## Finding the biaxial strain in the (001) plane that gives ZnGa4Ni (C2/m) the wanted density

This section looks for the biaxial strain in the (001) plane that brings the density of ZnGa4Ni (C2/m) to 6.92 g/cm³ within 0.01 g/cm³. Each run is a PBEsol calculation in GPAW 26.7.0. The available settings are -2.25, -1.5, -0.75 and 0 %. Nothing in between can be computed.

The first setting is -1.5 %, which gives 6.98 g/cm³.

A value that is too high has to be corrected, and because stretching a crystal usually lowers its density, the correction means going to 0 %. That run gives 6.87 g/cm³.

Fitting a straight line to the last two points gives about -0.68 %. The closest setting we can use is -0.75 %, with a result of 6.92 g/cm³.

This is within the tolerance of the target, so the search stops here.